Searching among crystals of space group R3 for a given band gap

Among 8 crystals of space group R3, we look for one whose band gap is 3.079 eV, to within 0.100 eV. Each candidate is calculated in turn with PBE, using GPAW. Before these calculations were made, the structures were relaxed with PBEsol, a different method. For every candidate the mean atomic mass is already known, and the table below lists it.

```
candidate     mean atomic mass (u)
Sn3TeSe3S2                      87
Li2ZrMoO6                       30
Co3IrSi3Ge                      66
Co6PdPtSi8                      55
Zr3Nb3SnSb                      99
Na2ZrMoO6                       33
LiTi2InO6                       31
Al2Ga3Bi3O12                    54
```

The choice is guided by what earlier results show for crystals of space group R3: a higher mean atomic mass usually comes with a smaller band gap.

For Na2ZrMoO6, the first candidate, the calculation gives a band gap of 2.021 eV.

To bring the value up, we move to a lower mean atomic mass and take Li2ZrMoO6, at 30 u. The calculation gives 3.117 eV.

With this, the crystal that matches the target of 3.079 eV has been found.